Among 12 crystals that contain cadmium, the task is to find one with a bulk modulus of 34.94 GPa, within 3.00 GPa. Candidates were run with MACE-MPA-0 in MACE 0.3.16, one by one.

Below, each candidate is listed with its mean nearest-neighbour distance as found in earlier calculations.

```
candidate     structure  mean nearest-neighbour distance (Å)
Mg2Zn3CdSe6        P3m1                                 2.53
MgCdS2            I-42d                                 2.49
Cd2TeSe           P-4m2                                 2.76
Na6CdSn2           C2/m                                 3.07
Li4Cd2SiGeO8         Pm                                 1.85
CaZn2CdO4          P3m1                                 2.09
Cd2Ni3Sn2          C2/m                                 2.59
ZnCdCu2O4            Cm                                 1.99
Cd4S3O            Pm-3m                                 2.67
Mg2Zn3CdTe6        P3m1                                 2.74
Cd2Ag3BiO6         C2/m                                 2.15
CdCoO2           P4/mmm                                 2.29
```

Earlier results for crystals that contain cadmium show that those with a larger mean nearest-neighbour distance mostly have a lower bulk modulus. This guides the choice of the next candidate.

First in line is Cd2Ni3Sn2. Its bulk modulus is 82.24 GPa. That is too high, so a crystal with a larger mean nearest-neighbour distance comes next: Na6CdSn2, with a mean nearest-neighbour distance of 3.07 Å. It gives 16.89 GPa. That is too low, so a crystal with a smaller mean nearest-neighbour distance comes next: Cd2TeSe, with a mean nearest-neighbour distance of 2.76 Å. It gives 36.01 GPa. This crystal is the one we were looking for, so the search stops here.